The density of Sr2HfRuO6 (P4/mbm) is to be brought to 6.933 g/cm³, within 0.020 g/cm³, by choice of the biaxial strain in the (001) plane. Runs at several settings are calculated with PET-MAD-S 1.6 in UPET. No settings other than -2, -1, 0, +1 and +2 % are accessible for the runs.

The first run is made at 0 %, and 7.146 g/cm³ is obtained.

It is known that stretching a crystal usually lowers its density. With the current value too high, the search was therefore moved to +2 %, which gave 6.933 g/cm³.

This result is accepted, as it falls within the tolerance of the target. The search required two runs.